## A chosen defect formation energy sought among indium vacancies

Which of 8 indium vacancies has a defect formation energy of 2.0 eV within 0.1 eV? Defect formation energy is calculated one candidate at a time with PET-OMat-S in UPET. From previous calculations, the candidates have the following outward shifts of the neighbours:

```
candidate	crystal structure	defect	mean outward shift of neighbours (Å)
AlGa2InAs4	P-4m2	In vacancy, cell of 63 atoms	-0.38
GaIn2Sb2As	Pmn2_1	In vacancy (next to 3 As and 1 Sb), cell of 23 atoms	-0.24
GaIn3P4	R3m	In vacancy (site 2 of 3), cell of 31 atoms	-0.13
GaIn4Sb3As2	R3m	In vacancy (next to 1 As and 3 Sb), cell of 29 atoms	-0.48
In3AsP2	Imm2	In vacancy (next to 2 As and 2 P), cell of 29 atoms	-0.31
In3BiO6	R3	In vacancy (site 1 of 3), cell of 29 atoms	0.22
ScInN2	Pmc2_1	In vacancy, cell of 31 atoms	0.16
AlInCu2O4	Pnnm	In vacancy, cell of 31 atoms	0.09
```

Among indium vacancies, those with a larger outward shift of the neighbours have mostly had a higher defect formation energy in earlier results, which guides the search.

1. First candidate: the In vacancy in In3BiO6, 5.4 eV.
2. The result is too high, which points to a smaller outward shift of the neighbours. The next candidate is therefore the In vacancy in AlGa2InAs4, with an outward shift of the neighbours of -0.38 Å, and it gives 2.3 eV.
3. A straight line through the last two results puts the target at an outward shift of the neighbours of about -0.44 Å. Nearest among those left is the In vacancy in GaIn4Sb3As2 (-0.48 Å), giving 2.0 eV.

Match found after three runs: this crystal meets 2.0 eV within tolerance.